## Search over biaxial strain in the (001) plane for a target density of Hg2TeS (P-4m2)

Task: find the biaxial strain in the (001) plane at which Hg2TeS (P-4m2) has a density of 7.253 g/cm³ (tolerance 0.004 g/cm³). Calculations are run with MACE-MPA-0 in MACE. Runs are possible only at the following settings: -1, -0.5, 0, +0.5 and +1 %.

The first run is made at 0 %. Result: 7.274 g/cm³. Because stretching a crystal usually lowers its density, and the value obtained so far is too high, the search was moved to +0.5 %. This run gave 7.252 g/cm³. This meets the target of 7.253 g/cm³ within the tolerance. No further runs were made. For exactly 7.253 g/cm³, interpolation between runs gives about +0.477 %.